At which pressure does the lattice parameter c of TiAl (P4/mmm) reach 3.9997 Å, within 0.0050 Å? Calculations with PBE in Quantum ESPRESSO 7.5 are used to find out. Runs can be done only at 0, 3, 6 and 9 GPa, and at no other settings.

First up is 0 GPa, giving 4.0643 Å. The value so far is too high. Since pressure usually shortens the lattice parameters, the next run uses 6 GPa, which gives 3.9989 Å. This result is within tolerance, and the search is done. By interpolation, the setting for exactly 3.9997 Å would be about 5.93 GPa.